Which of 10 crystals that contain gallium has a maximum zone-centre phonon frequency without LO shift of 322 cm⁻¹, within 10 cm⁻¹? We calculate the maximum zone-centre phonon frequency without LO shift with PBE in the unnamed code, one candidate at a time.

Previous calculations provide the mean nearest-neighbour distance of all candidates, and the following table summarizes them.

```
candidate           mean nearest-neighbour distance (Å)
GaIn3P4 (Cm)                                       2.49
AlGaPN (Pmm2)                                      2.08
GaInSb2 (C2/m)                                     2.95
Al2GaSb3 (Imm2)                                    2.69
LuGa3 (Cu3Au type)                                 2.98
GaInP2 (Pmn2_1)                                    2.43
Sc4AlGaN6 (C2)                                     2.16
MgGa2Sb2 (R-3m)                                    2.71
AlGa5P6 (P3m1)                                     2.38
Ga2AsP (P3m1)                                      2.41
```

The choice of the next candidate follows a trend seen in earlier results for crystals that contain gallium: a larger mean nearest-neighbour distance mostly comes with a lower maximum zone-centre phonon frequency without LO shift.

We begin with Sc4AlGaN6, which gives 650 cm⁻¹. Too high a value calls for a larger mean nearest-neighbour distance. With 2.71 Å, MgGa2Sb2 fits, and its calculation yields 232 cm⁻¹. From a linear estimate through the last two points, the target requires a mean nearest-neighbour distance near 2.59 Å. The nearest remaining candidate is GaIn3P4, at 2.49 Å, which gives 327 cm⁻¹. The crystal therefore satisfies the condition, and the search stops here.